We search 16 crystals that contain aluminium for one with a formation energy of -2.6557 eV/atom to within 0.1000 eV/atom. Candidates are calculated one after another using PBEsol in VASP.

Earlier calculations provide the volume per atom for every candidate. These values are collected below.

| candidate | structure | volume per atom (Å³) |
|---|---|---|
| AlGa2InP4 | I-42m | 21.396 |
| AlIn3Sb2P2 | Fmm2 | 28.302 |
| Al7Sb2As5 | R3m | 24.675 |
| AlGa3SbAs3 | Amm2 | 24.162 |
| Al4In2WO12 | P1 | 10.273 |
| Ti5Al2C3 | R-3m | 12.910 |
| ScAl2BiO6 | R32 | 10.126 |
| SrAlGe | P-6m2 | 24.710 |
| AlNi4As3 | P-3m1 | 13.758 |
| RbAlF4 | P4/mbm | 13.755 |
| Al2NiPt | P2_1 | 13.309 |
| Lu3AlO6 | R-3 | 12.327 |
| Al5W3 | Pmmm | 14.983 |
| Al2GaBiAs2 | I-4m2 | 25.594 |
| Al3GaSb3As | Amm2 | 27.612 |
| NaAlTe2 | I4/mcm | 27.933 |

For crystals that contain aluminium, earlier results indicate that the formation energy is mostly higher when the volume per atom is larger. The search makes use of this. We start with Al2NiPt, which gives -0.8537 eV/atom. With the result above the target, we continue with ScAl2BiO6, whose volume per atom is smaller at 10.126 Å³. It gives -2.7107 eV/atom. This crystal is therefore the one that was sought, and the search ends after two runs.